A numerical search through crystals that contain indium for a wanted mean nearest-neighbour distance

Which of 14 crystals that contain indium has a mean nearest-neighbour distance of 2.8755 Å, within 0.0300 Å? I calculate the mean nearest-neighbour distance candidate by candidate with PET-MAD-S 1.6 in UPET.

Known beforehand is the mean atomic mass of each candidate, as listed here:

\begin{tabular}{lrr}
\hline
candidate & structure & mean atomic mass (u) \\
\hline
GaIn2As3 & Cc & 87 \\
In2Ag2Te3Se & Amm2 & 113 \\
ScTaInC & P-3m1 & 88 \\
InCuPd2 & P-6m2 & 98 \\
Mg3In3Si2 & Pm & 59 \\
Al2GaIn2As5 & R3m & 73 \\
InAuS3 & Cc & 82 \\
InAg & Pm & 111 \\
Cs2LiInBr6 & P4/mmm & 87 \\
Ba2NbInO6 & P4/mmm & 58 \\
In2Ag3Au3 & Pmm2 & 143 \\
MgGaInO4 & R3m & 39 \\
Y2Ga3InN6 & P31m & 49 \\
In4TeS3 & Pm & 85 \\
\hline
\end{tabular}

I guide the choice by a trend seen in earlier results for crystals that contain indium: those with a higher mean atomic mass mostly have a larger mean nearest-neighbour distance. For the first candidate, InCuPd2, the result is 2.5937 Å. With the result below the target, I go to a higher mean atomic mass and calculate InAg (111 u). It gives 2.8832 Å. With this crystal the target is met, and I end the search after two runs.